### Matching a wanted formation energy within crystals that contain niobium

Which of 14 crystals that contain niobium has a formation energy of -2.3948 eV/atom, within 0.1000 eV/atom? We calculate the formation energy one candidate at a time with r2SCAN in the unnamed code. Earlier calculations already provide the volume per atom for every candidate, listed here.

| candidate | structure | volume per atom (Å³) |
|---|---|---|
| TiTa2NbSi8 | C222 | 14.4 |
| Nb2GaC | R-3m | 14.6 |
| Nb2V2WMo | C2/m | 16.2 |
| ZrTi2NbB8 | Cmmm | 9.2 |
| NbRu3Si2 | P4/mmm | 13.4 |
| TiNbC2 | P4/mmm | 10.7 |
| Nb4Ru2CN | P-3m1 | 13.7 |
| Nb3WO8 | Cmmm | 11.6 |
| TiNbCu2 | Pmmm | 14.4 |
| Nb3In | Pm-3n | 18.7 |
| TaNbC2 | P-4m2 | 14.0 |
| Sr2TiNbO6 | I4/m | 12.5 |
| NbMoN2 | Pmm2 | 10.5 |
| Ti2NbC2N | I4mm | 10.3 |

Candidates are chosen using a trend seen in earlier results for crystals that contain niobium. Those with a larger volume per atom mostly show a higher formation energy.

1. The first candidate is Nb3In, and its formation energy comes out as -0.0525 eV/atom.
2. This is too high, so the next candidate has a smaller volume per atom: Sr2TiNbO6, with 12.5 Å³. It gives -3.3057 eV/atom.
3. From the last two results, a linear estimate points to a volume per atom of roughly 14.2 Å³. Among those left, TaNbC2 is closest with 14.0 Å³. It returns -0.2024 eV/atom.
4. A straight line through the last two results puts the target at a volume per atom of about 12.9 Å³. Of the remaining candidates, NbRu3Si2 comes nearest (13.4 Å³), and it gives -0.5649 eV/atom.

Status: no match found. The rule guiding the search, together with the results so far, puts the required volume per atom between 12.5 Å³ and 13.4 Å³. None of the candidates not yet computed lies there. Closest result: Sr2TiNbO6, with -3.3057 eV/atom.